We have 10 crystals of space group R3m that contain phosphorus and want one with an elastic constant C13 of 25.49 GPa, give or take 1.00 GPa. Each candidate gets its own PET-MAD-S 1.6 calculation in UPET.

The following table collects the volume per atom of each candidate, as known from earlier calculations.

| candidate | volume per atom (Å³) |
|---|---|
| Ga4P3N | 17.909 |
| In4P3N | 22.969 |
| In4SbAs2P | 29.223 |
| AlIn4As2P3 | 25.665 |
| AlInB2P4 | 16.958 |
| In4Sb2PN | 27.128 |
| Ga4SbAsP4 | 22.602 |
| B4P3N | 10.301 |
| In5BiSb3P | 33.633 |
| Al4P3N | 17.827 |

Earlier data on crystals of space group R3m that contain phosphorus suggest that the volume per atom and the elastic constant C13 move apart: a larger volume per atom mostly comes with a lower elastic constant C13. The choice of candidates follows this.

1. The first candidate is In4Sb2PN, and its elastic constant C13 comes out at 38.39 GPa.
2. Too high. We turn to In5BiSb3P, whose volume per atom is larger at 33.633 Å³, and obtain 26.12 GPa.

The result meets the target of 25.49 GPa, so this crystal is the answer.